**Crystals that contain iodine with a prescribed maximum zone-centre phonon frequency without LO shift**

Which of 12 crystals that contain iodine has a maximum zone-centre phonon frequency without LO shift of 235 cm⁻¹, within 20 cm⁻¹? Candidates are calculated one after another with SevenNet-l3i5+D3(BJ) in SevenNet. The table lists the volume per atom for each candidate, known from earlier calculations.

```json
[
  {"candidate": "HfTiI8", "structure": "P2", "volume per atom (Å³)": 37.572},
  {"candidate": "CdPb2I6", "structure": "P3m1", "volume per atom (Å³)": 39.446},
  {"candidate": "Cs2PbI3Cl3", "structure": "R3m", "volume per atom (Å³)": 38.514},
  {"candidate": "Cs2HfI3Cl3", "structure": "R3m", "volume per atom (Å³)": 38.857},
  {"candidate": "Pb2I3Br", "structure": "P3m1", "volume per atom (Å³)": 40.380},
  {"candidate": "Mg2SbI", "structure": "R3m", "volume per atom (Å³)": 33.254},
  {"candidate": "LiYI2F2", "structure": "R3m", "volume per atom (Å³)": 24.237},
  {"candidate": "Mg2PI", "structure": "R3m", "volume per atom (Å³)": 28.220},
  {"candidate": "Bi2PICl2", "structure": "Pmn2_1", "volume per atom (Å³)": 30.700},
  {"candidate": "HgPb2I6", "structure": "P3m1", "volume per atom (Å³)": 39.596},
  {"candidate": "ZnB2I8", "structure": "P-3m1", "volume per atom (Å³)": 37.451},
  {"candidate": "ZnI2O6", "structure": "P3", "volume per atom (Å³)": 14.348}
]
```

In earlier results for crystals that contain iodine, crystals whose volume per atom is larger mostly had a lower maximum zone-centre phonon frequency without LO shift. The search follows this rule within the family. LiYI2F2 comes first. Its maximum zone-centre phonon frequency without LO shift is 523 cm⁻¹. Too high a value calls for a larger volume per atom. The candidate ZnB2I8, with 37.451 Å³, is calculated next and gives 617 cm⁻¹. With ZnB2I8, the result moves the wrong way, which shows that volume per atom alone does not decide the outcome. With the result too high, Pb2I3Br is chosen for its larger volume per atom of 40.380 Å³. It returns 121 cm⁻¹. The last two points, taken on a straight line, suggest a volume per atom of about 39.707 Å³. The best remaining match is HgPb2I6, with 39.596 Å³, and its result is 125 cm⁻¹. With the result too low, HfTiI8 is chosen for its smaller volume per atom of 37.572 Å³. It returns 249 cm⁻¹. That value meets the target of 235 cm⁻¹, so this crystal is the one looked for.